Question: at which share of Si replaced by Ga does the distance to the site's neighbours of Si5Ge (Pm) reach 2.4303 Å, within 0.0030 Å? Calculations with PBEsol in GPAW answer it. We can run at 0, 2.5, 5 and 10 % only.

The first run, at 0 %, gives 2.3669 Å.

The opening run took the outermost setting and fell short of the target. This leaves a single direction open. Moving to 5 % gives 2.4069 Å.

The linear estimate from the last two runs is about 7.9 %, so the next run is at 10 %, the nearest setting: 2.4288 Å.

That meets the target: at 10 %, the result is 2.4288 Å, after three runs.